For TaMn2 (P6_3/mmc), which biaxial strain in the (10-10) plane gives a volume per atom of 12.714 Å³, within 0.020 Å³? We answer this with calculations in MACE, using MACE-MPA-0. A run may be requested at -3, -2, -1 and 0 %, but not at any other setting.

We begin at 0 %, which gives 13.044 Å³. The current value is too high. It is known that stretching a crystal usually gives it more volume, so the appropriate next step is -2 %, for which the value is 12.825 Å³.

A linear estimate from the last two runs puts the target at roughly -3.0 %. We therefore run at -3 %, the closest available setting, and obtain 12.710 Å³. That is close enough to the target to count, and the search ends here.